### A target maximum zone-centre phonon frequency without LO shift among crystals with the rock-salt structure

We search among 9 crystals with the rock-salt structure for one with a maximum zone-centre phonon frequency without LO shift of 123 cm⁻¹ within 7 cm⁻¹, computing one candidate at a time with PBE+D3 in VASP 6.6.1.

The table below lists the volume per atom of each candidate from earlier calculations.

```
candidate  volume per atom (Å³)
LiF                       7.963
NaI                      32.716
BaS                      32.419
NaBr                     26.295
NaCl                     22.457
KF                       19.497
NaF                      12.449
AlN                       8.282
AgF                      15.609
```

Among crystals with the rock-salt structure, a larger volume per atom has mostly gone together with a lower maximum zone-centre phonon frequency without LO shift in earlier results, and the search makes use of this.

For NaF, the first candidate, we obtain a maximum zone-centre phonon frequency without LO shift of 245 cm⁻¹. To lower the result, we pick NaCl, whose volume per atom is larger at 22.457 Å³. The calculation gives 156 cm⁻¹. The last two results define a line that meets the target at a volume per atom of roughly 26.168 Å³. We choose NaBr, with 26.295 Å³, and get 126 cm⁻¹. With its value inside the tolerance around the target of 123 cm⁻¹, this crystal completes the search after three runs.